The question was at which biaxial strain in the (0001) plane the band gap of LaAl2BiO6 (R32) comes to 2.64 eV, within 0.01 eV. I answered it by calculations with optB88-vdW in VASP 6.6.1. For the structures themselves, I relied on an earlier relaxation with PBEsol. The calculations can only be carried out at 0, +1, +2 and +3 %, so the answer is limited to these settings.

The starting point was +3 %, where the result was 2.56 eV. +1 % was tried next, because the first run, made at the end of the range of settings, gave a value that was too low and left candidates on one side only. It gave 2.70 eV. Drawing a straight line through the last two results, one arrives at about +1.9 %. The closest setting available is +2 %, and it gave 2.64 eV. At +2 % the value of 2.64 eV meets the target of 2.64 eV, and the search was complete after three runs.